The target is a volume per atom of 13.422 Å³ ± 0.020 Å³ for Ti3Co3Si2Ge (P-6). The required biaxial strain in the (0001) plane is found from PBE runs in Quantum ESPRESSO. Calculations are available only at -2, -1, 0, +1 and +2 %.

Starting at 0 % gives 13.207 Å³. The value is too low. Since stretching a crystal usually gives it more volume, the next setting is +1 %, which gives 13.330 Å³.

Linear estimation puts the target at about +1.7 %. The nearest setting available is +2 %, giving 13.416 Å³. The result lies within tolerance, so the search stops after three runs.